This section determines the number of layers for which GaS (P6_3/mmc) attains a minimum direct gap of 2.830 eV, to within 0.050 eV, using LDA calculations in GPAW. Runs can be carried out only at 1, 2, 3 and 4 layers, so the answer has to be found among these settings.

The search begins at 3 layers, where the result is 2.008 eV. Because the result is too low and a single run cannot reveal the direction to take, a further calculation follows at 1 layer. It gives 2.849 eV. This is close enough to the target to end the search, which took two runs in total.